Goal: a band gap of 1.01 eV, within 0.04 eV, among 11 crystals that contain gallium. Candidates are run singly with PBEsol+D3 in SIESTA 5.4.2. Structural relaxation was done separately, with r2SCAN, before these runs. Each candidate's mean atomic mass is known in advance:

```
candidate   structure  mean atomic mass (u)
Al2GaAs2P          Cm                 50.75
Ga2InN3            R3                 49.38
InGaZnO4          R3m                 44.85
GaAlAs2          P3m1                 61.64
GaCuS2          I-42d                 49.35
MgGaInO4          R3m                 38.98
GaIn2As3         P3m1                 87.35
AlGa3As3P          Cm                 61.49
AlGa2In3P6         Pm                 58.06
Al2GaSb2P          Cm                 66.36
GaAgTe2         I-42d                108.20
```

For crystals that contain gallium, earlier results link a higher mean atomic mass to a smaller band gap in most cases. This trend guides which candidate comes next.

The search starts with Al2GaAs2P: band gap is 1.37 eV. To bring the value down, Al2GaSb2P (mean atomic mass 66.36 u, so higher) is tried: 0.76 eV. A straight-line estimate gives a mean atomic mass of about 59.96 u. Of the remaining candidates, AlGa3As3P at 61.49 u is nearest. Result: 1.04 eV. That meets the target within the tolerance. This crystal is the one sought, and the search ends here.